## Finding the biaxial strain in the (0001) plane at which Ti3Nb3Al2C4 (P-3m1) reaches the wanted mean nearest-neighbour distance

Using PBEsol in VASP, we search for the biaxial strain in the (0001) plane at which the mean nearest-neighbour distance of Ti3Nb3Al2C4 (P-3m1) equals 2.2460 Å within 0.0010 Å. Runs are possible only at -1, 0, +1 and +2 %.

We start at 0 % and obtain 2.2528 Å.

The value so far is too high. Since stretching a crystal usually moves its atoms apart, the next run used −1 %, which gave 2.2455 Å.

The result meets the target of 2.2460 Å within tolerance, and the search is complete.

Exactly 2.2460 Å would follow at about −0.93 %, interpolating between the runs.